This record follows a search through 13 crystals that contain hafnium for a Young's modulus of 191.24 GPa, within 10.00 GPa. Each candidate is calculated in turn with PET-OMat-S, using UPET 0.3.1.

The volume per atom of each candidate is known from earlier calculations and is listed below.

```
candidate     structure  volume per atom (Å³)
HfSiO4            F-43m                23.341
HfVRu2O8          P-4m2                12.575
HfSiN2           P4/mmm                11.248
HfCo2WO8           Amm2                13.622
HfTi4Ta2VSi8       Cmmm                15.208
Hf3WO8             Amm2                11.011
Hf4Cr2CN          P-3m1                15.646
HfFePd6          P4/mmm                15.417
Hf3N4             Fd-3m                13.287
ScZr2HfN         Cmc2_1                19.029
HfTaNb2N4          P3m1                11.038
Hf3V5N8            Pmm2                 9.786
Hf2PN              R-3m                14.685
```

We rely on a trend seen in earlier results for crystals that contain hafnium. Those with a larger volume per atom mostly have a lower Young's modulus. First we calculate Hf2PN, which gives 276.20 GPa. The result lies above the target, so the search moves to a larger volume per atom. ScZr2HfN, at 19.029 Å³, gives 145.12 GPa. Too low. Moving to a smaller volume per atom, the search takes Hf4Cr2CN, at 15.646 Å³, which returns 187.01 GPa. The search therefore ends with this crystal.